Search over thickness of a film with (11-20) faces for the minimum direct gap of BN (wurtzite)

At which thickness of a film with (11-20) faces does the minimum direct gap of BN (wurtzite) reach 4.88 eV, within 0.08 eV? Calculations with r2SCAN in VASP 6.6.1 answer this. All calculations use crystal structures relaxed previously with PBEsol. The available settings are limited to 3.8, 5.1, 6.4 and 7.6 Å.

A first calculation at 3.8 Å yields 3.26 eV. Run one, at the end of the available range, fell short of the target. This left settings on a single side only. The next choice was 6.4 Å, with a result of 4.63 eV. Continuing in the same direction, the next run at 7.6 Å gives 4.85 eV. This is within the tolerance. The search ends after three runs.